The task is to find, among 10 crystals with the spinel structure, a crystal whose density is 6.480 g/cm³ within 0.090 g/cm³. I run PBE in the unnamed code for one candidate after another. The following table gives the known mean atomic mass of every candidate.

| candidate | mean atomic mass (u) |
|---|---|
| Co2SiO4 | 30.0 |
| GeFe2O4 | 35.5 |
| CdRh2O4 | 54.6 |
| CaFe2Se4 | 66.8 |
| ZnIn2O4 | 51.3 |
| Ga2CdO4 | 45.1 |
| Mg2SnO4 | 33.0 |
| Cr2GeO4 | 34.4 |
| Zn2SnO4 | 44.8 |
| AlPt2O4 | 68.7 |

Earlier results for crystals with the spinel structure show that those with a higher mean atomic mass mostly have a higher density. I use this to choose the next candidate.

I begin the search with Ga2CdO4 and obtain 6.303 g/cm³. This is too low, so I take a crystal with a higher mean atomic mass next: CdRh2O4, whose mean atomic mass is 54.6 u. It gives 7.250 g/cm³. The result is above the target. I therefore choose ZnIn2O4, with a lower mean atomic mass of 51.3 u, and get 6.448 g/cm³. ZnIn2O4 meets the target with 6.448 g/cm³, after three runs.